The question is at what biaxial strain in the (001) plane the volume per atom of SnO (P4/nmm) reaches 16.947 Å³, to within 0.030 Å³. It is answered by calculations with PBE+D3(BJ) in VASP. For reference, the available settings are -2.25, -1.5, -0.75 and 0 %, and no others.

At 0 % the calculation returns 17.484 Å³. Because stretching a crystal usually gives it more volume, and the current value is too high, −1.5 % is the setting to try next. It gives 17.112 Å³. The last two runs, joined by a straight line, point to roughly −2.17 %. Running at −2.25 %, the nearest available, gives 16.929 Å³. That is within the tolerance of the target, so the search stops here after three runs.